This record addresses the following question: at which pressure does the band gap of Pb2SeS (R-3m) reach 0.227 eV, within 0.010 eV? The answer is determined by calculations with PBE in CP2K 2026.2. The search is restricted to the computed settings, namely 0, 1.5, 3 and 4.5 GPa.

Starting at 0 GPa, the value obtained is 0.457 eV. The search began at the end of the range of settings. That result exceeded the target, which leaves settings in only one direction. Accordingly, 1.5 GPa followed, with a result of 0.375 eV. A straight line through the last two runs reaches the target at about 4.2 GPa. The nearest available setting is 4.5 GPa, which gives 0.224 eV. This value lies within the tolerance of the target, and the search stops after three runs.